Among 12 crystals of space group Pm, I looked for one with a minimum optical phonon frequency of 81.97 cm⁻¹ within 3.00 cm⁻¹, calculating the minimum optical phonon frequency with SevenNet-0 in SevenNet for one candidate at a time. Table 1 lists the bulk modulus of each candidate, taken from earlier calculations.

| candidate | bulk modulus (GPa) |
|---|---|
| Si3Ge3Sn2 | 56.38 |
| InAg7AuSn | 72.56 |
| CuPb3Te2Se2 | 36.18 |
| PtIrSiGe | 140.34 |
| Hf2GeN4 | 125.77 |
| NiCu4AgSn2 | 117.74 |
| Mn3Co4WP4 | 150.69 |
| Cd2SeSO8 | 52.77 |
| CoNi2PtSi4 | 166.44 |
| NiAg2Sn | 76.99 |
| Cd4Hg4SeS7 | 48.74 |
| Ni3IrSi3Ge | 165.70 |

Within crystals of space group Pm, earlier calculations show that the minimum optical phonon frequency mostly rises together with the bulk modulus, such that a higher bulk modulus means a higher minimum optical phonon frequency. The search followed this trend.

The search opened with InAg7AuSn, which yielded 28.22 cm⁻¹. That is too low. Moving to a higher bulk modulus, I calculated Ni3IrSi3Ge, whose bulk modulus is 165.70 GPa, and found 90.24 cm⁻¹. A straight line through the last two results puts the target at a bulk modulus of about 153.28 GPa. Of the remaining candidates, Mn3Co4WP4 comes closest, at 150.69 GPa, and it gave 51.83 cm⁻¹. After three runs, the search ends without a match. The results so far, together with the rule that guided the search, place the wanted crystal at a bulk modulus between 150.69 GPa and 165.70 GPa, yet none of the untried candidates falls in that interval. The closest value I obtained was 90.24 cm⁻¹, for Ni3IrSi3Ge.